## Searching over thickness of a film with (10-10) faces for a target density of states near the Fermi level in Pd6Si2Ge (P-62m)

For Pd6Si2Ge (P-62m), we look for the thickness of a film with (10-10) faces that gives a density of states near the Fermi level of 0.288 states/eV per atom (within 0.004 states/eV per atom). Calculations with r2SCAN in GPAW will tell us. Runs are possible at 5.7, 11.3, 17 and 22.7 Å, and at no other setting.

The first run is at 22.7 Å. It gives 0.204 states/eV per atom. We started at the extreme setting. The value was too low. So we can only move in one direction, and 17 Å comes next. It gives 0.209 states/eV per atom. We moved toward the target but stopped short. The next run is at 11.3 Å, further on. The result is 0.253 states/eV per atom. We are closer, yet not there. Going further, to 5.7 Å, we get 0.287 states/eV per atom. This is close enough to the target of 0.288 states/eV per atom. We stop here.

All runs are collected in the following table. They appear in the order in which they were done.

| thickness (Å) | DOS within 0.2 eV of the Fermi level (states/eV per atom) |
|---|---|
| 22.7 | 0.204 |
| 17 | 0.209 |
| 11.3 | 0.253 |
| 5.7 | 0.287 |